Searching films that contain bismuth for a wanted minimum direct gap

I looked for a minimum direct gap of 2.481 eV, within 0.070 eV, among 9 films that contain bismuth. Each candidate was calculated in turn, using PBE in Quantum ESPRESSO.

Below is what earlier calculations give for the mean nearest-neighbour distance of each candidate.

```
candidate         crystal structure                     film  mean nearest-neighbour distance (Å)
SrBiBrO2(100)                  Cmcm                    5.9 Å                                2.419
BiAsO4(001)                  I4_1/a                    5.9 Å                                1.847
Bi2SeO2(101)                 I4/mmm                    7.5 Å                                2.326
CuBiSCl2(100)                  Cmcm                    4.0 Å                                2.468
AlBiO3(11-20)                   R3c                   10.8 Å                                1.943
MgSnBi2(11-20)                  R3m                    4.8 Å                                2.864
CaMg2BiAs(11-20)                  –  10 Å, As at the surface                                2.783
BiS2(001)                      C2/m                   13.2 Å                                2.423
Ga2BiP(11-20)                   R3m                    4.2 Å                                2.435
```

The choice follows a trend seen for films that contain bismuth: where the mean nearest-neighbour distance is larger, the minimum direct gap is mostly smaller.

CuBiSCl2(100) came first, with a result of 1.594 eV. That is too low, so I picked a crystal with a smaller mean nearest-neighbour distance: AlBiO3(11-20), at 1.943 Å. It gave 2.467 eV. That matches 2.481 eV within the tolerance. This is the one. It took two runs.